**Finding the biaxial strain in the (001) plane that gives AgBiO2 (Pmc2_1) the wanted band gap**

In this exercise, the biaxial strain in the (001) plane is varied until the band gap of AgBiO2 (Pmc2_1) lies within 0.01 eV of 0.48 eV. The band gap is calculated with PBE+D3 in CP2K. You may choose from -1, 0, +1 and +2 %, and no other settings are possible.

A first calculation at +1 % yields 0.55 eV. At this point the result is too high, but one run cannot show the direction. A second run at 0 % yields 0.63 eV.

Next, a linear estimate from the last two runs gives about +1.9 %, so the run is made at +2 %. It gives 0.48 eV. The target of 0.48 eV is now met within the tolerance, and the search is complete.